Which of 10 ruthenium vacancies has a defect formation energy of 2.5 eV, give or take 0.1 eV? To answer this, we calculate the defect formation energy of one candidate after another, using PBE in Quantum ESPRESSO. The table below lists the outward shift of the neighbours of every candidate, taken from earlier calculations.

```
candidate    crystal structure                                       defect  mean outward shift of neighbours (Å)
NiRuSi2                 Pmn2_1                 Ru vacancy, cell of 31 atoms                                -0.106
RuGe                     P2_13                 Ru vacancy, cell of 31 atoms                                -0.062
Al2Ru                   I4/mmm                 Ru vacancy, cell of 26 atoms                                -0.025
Ru                         fcc                 Ru vacancy, cell of 26 atoms                                 0.031
AlCuRu            half-Heusler                 Ru vacancy, cell of 23 atoms                                -0.793
Al2RhRu                     Pm   Ru vacancy (site 1 of 3), cell of 23 atoms                                -0.016
Al4CuRu                   R-3m                 Ru vacancy, cell of 23 atoms                                 0.011
ZrRu                 CsCl type                 Ru vacancy, cell of 31 atoms                                -0.048
Al6NiRh2Ru3               Immm  Ru vacancy (14-fold site), cell of 23 atoms                                -0.017
AlAgRhRu                 F-43m                 Ru vacancy, cell of 31 atoms                                -0.108
```

Earlier results for ruthenium vacancies show that those with a larger outward shift of the neighbours mostly have a higher defect formation energy, and we use this to guide the choice of candidates.

The calculation for the Ru vacancy in Al2RhRu, our first candidate, yields 1.3 eV. The result lies below the target. Following the rule of thumb, we pick a crystal whose outward shift of the neighbours is larger, namely the Ru vacancy in Ru (0.031 Å), and obtain 2.5 eV. This crystal is therefore the one we were looking for, and the search ends here.